Goal: among 10 crystals of space group P4/mmm that contain mercury, a crystal with a density of states near the Fermi level of 0.32 states/eV per atom (within 0.02 states/eV per atom). Each candidate was run singly with r2SCAN in VASP 6.6.1. Before these runs, the structures had been relaxed using PBE. Candidates, with their mean atomic mass already known:

| candidate | mean atomic mass (u) |
|---|---|
| NiCuHg2 | 130.85 |
| Mn2HgPb | 129.42 |
| NiCu2Hg | 96.59 |
| Hg2Sn2Te3Se | 137.55 |
| BaCaHg2O4 | 80.32 |
| HgSnTeSe | 131.47 |
| CdHgO2 | 86.25 |
| K2HgSnCl6 | 61.02 |
| Mn2HgSi | 84.64 |
| Hg2TeSe | 151.94 |

Earlier results for crystals of space group P4/mmm that contain mercury showed that those with a higher mean atomic mass mostly had a higher density of states near the Fermi level. This guided the choice of candidates.

1. Started with HgSnTeSe, which gave 0.35 states/eV per atom.
2. Since the value was too high, the next candidate needed a lower mean atomic mass. Mn2HgPb, at 129.42 u, was run and gave 0.54 states/eV per atom.
3. Contrary to the guide, Mn2HgPb gave a result further from the target, which showed that the mean atomic mass was not all that counted. Search continued. To bring the value down toward the target, a lower mean atomic mass was tried: CdHgO2, at 86.25 u, which gave 0.14 states/eV per atom.
4. The last two results, joined by a straight line, placed the target near a mean atomic mass of 105.68 u. The nearest candidate left, NiCu2Hg at 96.59 u, was run next and gave 0.31 states/eV per atom.

That matched the target of 0.32 states/eV per atom within the tolerance, and the search among crystals stopped here.